# Search over biaxial strain in the (0001) plane for a given volume per atom of Zn2Cd2SeS3 (P3m1)

This search varies the biaxial strain in the (0001) plane for Zn2Cd2SeS3 (P3m1). The target volume per atom is 21.91 Å³, within 0.09 Å³. Each run is a calculation with PET-OMAD-S in UPET. Calculations can be done at -3, -1.5, 0, +1.5 and +3 % and at no other setting.

The first run, at 0 %, gives 22.73 Å³.

The value is too high. We know that stretching a crystal usually gives it more volume. So we move to -1.5 %. The result is 22.30 Å³.

A straight line through the last two runs reaches the target at about -2.9 %. The nearest available setting is -3 %. It gives 21.87 Å³.

This lies within the tolerance. The search is complete after three runs.

The table lists all runs in the order in which they were made.

```
strain (%)	volume per atom (Å³)
0	22.73
-1.5	22.30
-3	21.87
```